The question here is at which biaxial strain in the (111) plane the volume per atom of TiZnIr2 (Heusler) reaches 13.71 Å³, within 0.02 Å³. We answer it with calculations using PET-OMAD-S in UPET. Keep in mind that runs exist for -2.4, -1.6, -0.8 and 0 % only.

At −2.4 %, the first run gives 13.43 Å³. The value so far is too low. Since stretching a crystal usually gives it more volume, the next run moves to −1.6 %, which gives 13.56 Å³. The last two runs, joined by a straight line, point to about −0.68 %. The nearest available setting is −0.8 %. It gives 13.70 Å³. This is within the tolerance, so the search stops here.